### Screening crystals of space group Fm-3m by Debye temperature

Which of 11 crystals of space group Fm-3m has a Debye temperature of 497 K, within 20 K? Candidates are calculated one by one with PBE in VASP 6.6.1.

For each candidate, mean nearest-neighbour distance is already known from earlier calculations:

```
candidate  mean nearest-neighbour distance (Å)
Rb2TaNbO6                                 2.20
CsRbCd2F6                                 2.45
Cs2GaTlF6                                 2.30
Ca2OsH6                                   1.91
K2SiF6                                    1.99
Rb2PtBr6                                  2.79
Cs2SnBr6                                  2.95
Cs2ReCl6                                  2.69
Ba2ZrNbO6                                 2.23
Ba2TiSnO6                                 2.19
K2TaSbO6                                  2.17
```

Earlier results for crystals of space group Fm-3m show that a larger mean nearest-neighbour distance mostly comes with a lower Debye temperature. This guides the choice of candidate.

First candidate: CsRbCd2F6. Debye temperature: 273 K. The result is below target, so K2TaSbO6, with a smaller mean nearest-neighbour distance of 2.17 Å, is next. It gives 616 K. Linear estimate: mean nearest-neighbour distance near 2.27 Å. Cs2GaTlF6, at 2.30 Å, is nearest among those left and gives 193 K. A straight line through the last two results puts the target at a mean nearest-neighbour distance of about 2.21 Å. Closest remaining: Rb2TaNbO6 (2.20 Å), giving 588 K. Line through the last two results: mean nearest-neighbour distance ≈ 2.22 Å. Nearest candidate left is Ba2ZrNbO6 at 2.23 Å. It gives 502 K. Match found after five runs: this is the crystal that was sought.